**Finding the pressure that gives LiCd2Ge (F-43m) a chosen volume per atom**

Here the pressure serves as the setting to be tuned. The goal is a volume per atom of 18.21 Å³ for LiCd2Ge (F-43m), within 0.08 Å³, as calculated with PBEsol in CP2K. The search is restricted to 0, 1.5, 3 and 4.5 GPa, since runs are possible at these settings alone.

The search begins at 0 GPa, which gives 19.31 Å³. The value obtained so far was too high. It is known that pressure lowers the volume per atom. The next run therefore used 3 GPa, on the side this points to. It gave 18.39 Å³. The result moved toward the target without reaching it. A run further along, at 4.5 GPa, gives 18.01 Å³. Between the neighbouring settings 3 GPa and 4.5 GPa, the result passes the target of 18.21 Å³. Neither of the two results is close enough to count. The closest is the one for 3 GPa, at 18.39 Å³. The target would be reached at about 3.7 GPa if the result varied linearly between them.